**Search among crystals of the Cu3Au type for a target Young's modulus**

Among 12 crystals of the Cu3Au type, the one with a Young's modulus of 172 GPa, within 10 GPa, is sought. The Young's modulus is calculated with PBE in VASP for one candidate at a time. For each candidate, the mean nearest-neighbour distance obtained in earlier calculations is shown below.

| candidate | mean nearest-neighbour distance (Å) |
|---|---|
| YGa3 | 3.0279 |
| AgAu3 | 2.9332 |
| Cd3Mo | 3.0047 |
| NiAg3 | 2.8308 |
| InPt3 | 2.8628 |
| YAl3 | 3.0113 |
| ScZr3 | 3.2048 |
| LaSn3 | 3.4082 |
| NbIr3 | 2.7727 |
| Co3Mo | 2.5362 |
| AuSn3 | 3.2841 |
| NbCd3 | 3.0491 |

Among crystals of the Cu3Au type, earlier results show that the Young's modulus is mostly lower where the mean nearest-neighbour distance is larger. The candidates are chosen with this in mind.

For YGa3, the first candidate, the calculated Young's modulus is 96 GPa. This result is below the target, so a crystal with a smaller mean nearest-neighbour distance is taken next: AgAu3, whose mean nearest-neighbour distance is 2.9332 Å. It gives 66 GPa. Contrary to expectation, AgAu3 gives a value further from the target. This indicates that the mean nearest-neighbour distance is not all that counts, and further candidates are considered. A smaller mean nearest-neighbour distance is sought in the next candidate because the last result lies below the target. This leads to NbIr3, with 2.7727 Å, which gives 504 GPa. From the last two results, a linear estimate points to a mean nearest-neighbour distance of roughly 2.8944 Å. Among those left, InPt3 is closest with 2.8628 Å. It returns 174 GPa. The search ends here, since this crystal reaches the target of 172 GPa within the tolerance after four runs.